At which biaxial strain in the (001) plane does the in-plane stress of W2MoSi6 (C222) come to -4.798 GPa, within 0.800 GPa? I tried to answer this with RPBE calculations in VASP 6.6.1. The settings available to me were limited to -2, -1, +1 and +2 %.

I started at +2 % and got 7.202 GPa.

So far the value was too high. It is well established that more stretching needs more tensile stress, so the next setting to try was -1 %, and it gave -4.256 GPa. That is close enough to the target of -4.798 GPa, so the search ends after two runs.